### A search among crystals that contain dysprosium for a specified volume per atom

The aim is to find, among 10 crystals that contain dysprosium, a crystal whose volume per atom is 13.7 Å³ to within 0.4 Å³. Candidates are calculated one after another using PBE in VASP. For all candidates, the mean atomic mass is available in advance, as follows.

| candidate | mean atomic mass (u) |
|---|---|
| DyCo6Ge6 (P6/mmm) | 73.22 |
| DyMn3Rh3As4 (Amm2) | 85.07 |
| DyFeB3C (Pbam) | 43.80 |
| Dy2Ga8Fe (P4/mmm) | 85.33 |
| BaDy2NiS5 (I4/mcm) | 75.70 |
| Dy3V3In (P2_1/m) | 107.88 |
| DyTmFe4Ni6 (Pmmm) | 75.58 |
| DyNi2SiGe (P4/nmm) | 76.12 |
| Dy2CrC2 (P4_2/mnm) | 80.20 |
| DyTiFe11C (Imm2) | 59.76 |

Among crystals that contain dysprosium, a higher mean atomic mass has in earlier results mostly gone together with a larger volume per atom. The search makes use of this tendency.

For the first candidate, DyNi2SiGe, the volume per atom comes out as 15.4 Å³.

Since the value exceeds the target, the next candidate has a lower mean atomic mass. This is DyCo6Ge6 (73.22 u), which yields 13.6 Å³.

With this result inside the tolerance, the crystal is identified and the search stops.